## Finding the biaxial strain in the (001) plane that gives Ba4Zr3HfO12 (Im-3m) a desired mean nearest-neighbour distance

The aim here is to find the biaxial strain in the (001) plane at which Ba4Zr3HfO12 (Im-3m) has a mean nearest-neighbour distance of 2.21 Å to within 0.01 Å. We address this with LDA in VASP. Runs are available at -2, -1, 0, +1 and +2 % and at no other settings.

Our first calculation was done at 0 %. It yields 2.24 Å. The value so far is too high. Since stretching a crystal usually moves its atoms apart, the next run moved to −2 %, which gave 2.21 Å. This is close enough to 2.21 Å to satisfy the tolerance, and the search stops at this point.